The aim is to find the pressure at which the volume per atom of SnS2 (2H-MoS2 type) reaches 20.9 Å³, within 0.2 Å³. This is determined by calculations with PBE+D3(BJ) in the unnamed plane-wave code. Runs can be performed at -1, 0, 0.9, 2.1, 4.5, 9, 15 and 22.5 GPa, and at no other setting.

The first run, at 0 GPa, gives 22.1 Å³. It is known that pressure lowers the volume per atom. As the value was too high, the search moved to 0.9 GPa, and the result was 21.4 Å³. The linear estimate from the last two runs is about 1.54 GPa. The run is made at 2.1 GPa, the nearest available setting, and gives 20.9 Å³. This meets the target within the tolerance. In total, three runs were needed.